To find a crystal with a volume per atom of 16.381 Å³ (tolerance 0.300 Å³) among 11 crystals that contain lithium, we calculated candidates individually with PBE+U in SIESTA 5.4.2.

The table below lists the known mean atomic mass of each candidate.

| candidate | structure | mean atomic mass (u) |
|---|---|---|
| Na2LiFeF6 | P-3m1 | 22 |
| Rb2LiFeF6 | P-3m1 | 35 |
| LiFeF4 | I4_1/amd | 23 |
| Li8TiO6 | R-3 | 13 |
| Li8HfO6 | R-3 | 22 |
| Li2NiP2O7 | Imma | 21 |
| K2LiFeF6 | P-3m1 | 25 |
| Li2H2SO | Pm | 11 |
| LiTl2FeF6 | P-3m1 | 59 |
| NaLi3VInO6 | P1 | 25 |
| Cs2LiFeF6 | P-3m1 | 44 |

Earlier results for crystals that contain lithium show that those with a higher mean atomic mass mostly have a larger volume per atom, and this trend guided the choice of candidates.

Starting with NaLi3VInO6, we obtain a volume per atom of 12.899 Å³. Next, Cs2LiFeF6 was chosen for its higher mean atomic mass of 44 u, since the previous value was too low. It yields 18.022 Å³. Following the linear estimate of about 38 u for the mean atomic mass, the next candidate was Rb2LiFeF6 (35 u), which yields 16.271 Å³. The search among crystals stopped here, with the sought crystal identified after three runs.